The question is at which biaxial strain in the (11-20) plane the density of MgSiO3 (R-3) comes to 3.967 g/cm³ to within 0.020 g/cm³. It is answered by calculations with PET-OMAD-S+D3(BJ) in UPET. The protocol allows calculations at -3, -1.5, 0, +1.5 and +3 % and at no intermediate or further settings.

At 0 % the first result is 3.838 g/cm³. The current result is too low. It is known that stretching a crystal usually lowers its density, so the search moves to -1.5 %, where the value is 3.923 g/cm³. The change was in the right sense but too small. A run further along, at -3 %, yields 4.010 g/cm³. Settings -3 % and -1.5 % are neighbours, and the target of 3.967 g/cm³ lies between their results. Neither result is acceptable. The closest is that for -3 %, namely 4.010 g/cm³, and linear interpolation between the two suggests the target would be met at about -2.3 %.